The search concerns SrLi2Nb2O7 (I4/mmm): which biaxial strain in the (001) plane gives a mean nearest-neighbour distance of 2.0243 Å, within 0.0010 Å? It is carried out with PBEsol in Quantum ESPRESSO. Runs are restricted to the settings -1, 0, +1 and +2 %.

A first run at 0 % gives 2.0272 Å. So far the result is too high. It is known that stretching a crystal usually moves its atoms apart. The next setting was therefore −1 %, which gave 2.0223 Å. A target of 2.0243 Å falls between the results of the adjacent settings −1 % and 0 %. Both miss the tolerance. The best available is −1 %, at 2.0223 Å. The target is reached at about −0.6 % on a straight line between the two results.